We look for a crystal with an electron affinity of 1.34 eV, allowing 0.20 eV, among 9 films that contain oxygen. One candidate at a time is calculated with LAK in VASP. All structures were first relaxed with LDA. Only then were the listed properties calculated, with a different method. The following table collects the band gap of the candidates from earlier calculations.

\begin{tabular}{lrrr}
\hline
candidate & crystal structure & film & band gap (eV) \\
\hline
ZrSi3O8(100) & Cmmm & 8.9 Å & 2.73 \\
TaNO(001) & P2\_1/c & 10.1 Å & 2.26 \\
NaCNO(11-20) & R3m & 6.9 Å & 5.05 \\
HfSnO4(100) & Cmmm & 13.4 Å & 2.16 \\
Ta2O5(001) & C2/m & 13.8 Å & 2.81 \\
CaZrO3(11-20) & P3m1 & 7.1 Å & 3.87 \\
Ge3S2O4(101) & – & 7 Å, S at the surface & 1.71 \\
Ge3Se2O4(101) & – & 7 Å, Se at the surface & 1.16 \\
GeO2(101) & – & 7 Å, O at the surface & 1.92 \\
\hline
\end{tabular}

Earlier data on films that contain oxygen show a tendency that helps here. Those with a larger band gap mostly have a smaller electron affinity, and the next candidate is chosen accordingly. The first candidate is Ta2O5(001), with an electron affinity of 3.91 eV. The value is too high. A larger band gap should help, so NaCNO(11-20) (5.05 eV) is next. Its result is 1.44 eV. The search ends with this crystal, after two runs.